Which of 8 point defects in crystals that contain tungsten has a change in volume per atom of 1.2 %, to within 0.2 %? We calculate the change in volume per atom for one candidate at a time, using r2SCAN+D3(BJ) in GPAW 26.7.0. Here is the distance to the site's neighbours of each candidate, as found in earlier calculations.

| candidate | crystal structure | defect | mean distance to neighbours (Å) |
|---|---|---|---|
| NbWSe3S | P3m1 | 16.7% Bi | 2.9917 |
| HfWS4 | P-6m2 | 25% P | 2.7118 |
| WMoSe2S2 | P3m1 | 12.5% Sb | 2.7673 |
| W2TeSe2S | P3m1 | 25% P | 2.3819 |
| Nb2W2SeS7 | P3m1 | 14.3% Sb | 2.9987 |
| NbW3SeS7 | P3m1 | 14.3% Sb | 2.8896 |
| WSe2 | P6_3/mmc | Sn-doped, cell of 24 atoms | 2.9251 |
| WMo3S8 | Imm2 | Nb-doped, cell of 24 atoms | 2.4349 |

Earlier results for point defects in crystals that contain tungsten show that those with a larger distance to the site's neighbours mostly have a larger change in volume per atom. We use this to guide our choice.

1. The search starts with Nb-doped WMo3S8, for which we obtain 0.4 %.
2. That falls short of the target, so we choose a candidate with a larger distance to the site's neighbours, namely WMoSe2S2 with 12.5% Sb at 2.7673 Å. The calculation gives 1.2 %.

That is close enough to the target of 1.2 %, so the search ends with this crystal.